Finding the biaxial strain in the (111) plane that gives Mg4SiPbO8 (F-43m) a target band gap

Runs with PBE in CP2K are used to find the biaxial strain in the (111) plane at which the band gap of Mg4SiPbO8 (F-43m) equals 1.93 eV within 0.02 eV. The structures used here had first been relaxed with PBEsol. Calculations are available only at the following settings: 0, +1, +2 and +3 %.

A first calculation at 0 % yields 2.04 eV. Starting at an extreme setting gave a value above the target. The remaining candidates therefore all lie on one side, and +1 % is tried next. The result is 1.94 eV. That falls within the tolerance, which ends the search. It took two runs in total.